**Finding a crystal with a target Young's modulus among crystals of space group Cmcm**

The task is to pick out, from 16 crystals of space group Cmcm, one that has a Young's modulus of 69.7 GPa within 9.0 GPa. We calculate the Young's modulus for a single candidate at a time with PET-OMat-S, run in UPET 0.3.1.

The table below lists the mean nearest-neighbour distance of all candidates, taken from calculations done earlier.

| candidate | mean nearest-neighbour distance (Å) |
|---|---|
| HgPdSi2 | 2.571 |
| BaCdSeO | 2.507 |
| Na9Ga4 | 2.974 |
| LaSi6 | 2.497 |
| Hf3CN2 | 2.273 |
| Zr3BiN | 2.443 |
| Pt3Si2 | 2.495 |
| K4As3 | 3.026 |
| K4Sb3 | 3.313 |
| AlCoRu | 2.497 |
| MgCdCuO3 | 2.028 |
| CoRh | 2.453 |
| ScZnNi | 2.590 |
| K2PdAs2 | 2.847 |
| K4Bi3 | 3.434 |
| Fe2CoPt | 2.470 |

To choose among the candidates, we rely on earlier results for crystals of space group Cmcm. In those, a larger mean nearest-neighbour distance has mostly been accompanied by a lower Young's modulus.

For AlCoRu, the first candidate, the result is 163.1 GPa. Since the result is too high, the next candidate should have a larger mean nearest-neighbour distance. K2PdAs2, at 2.847 Å, gives 27.1 GPa. From a linear estimate based on the last two results, the target lies at a mean nearest-neighbour distance of about 2.737 Å. Among those left, ScZnNi is nearest (2.590 Å) and gives 120.0 GPa. At this point the search has come to an end without a match. Judging from the results so far and the rule that guided the search, the crystal we are looking for should have a mean nearest-neighbour distance between 2.590 Å and 2.847 Å. However, none of the candidates we have not yet tried falls in that range, so there is nothing left to test. The closest result we obtained was that of K2PdAs2, at 27.1 GPa, after three runs in total.